Reaching a target density for Ta7NbC2N2 (Pm) by adjusting the biaxial strain in the (010) plane

The target is a density of 14.562 g/cm³ for Ta7NbC2N2 (Pm). A deviation of up to 0.030 g/cm³ is acceptable. We change the biaxial strain in the (010) plane and calculate with MACE-MPA-0 in MACE. Only the following settings can be chosen for a run: -3.6, -2.4, -1.2 and 0 %.

First we try 0 %. We obtain 14.364 g/cm³.

The current value is too low. Here the physics helps, since stretching a crystal usually lowers its density. The next setting is therefore -1.2 %. It gives 14.563 g/cm³.

This value lies within the tolerance. The search ends after two runs.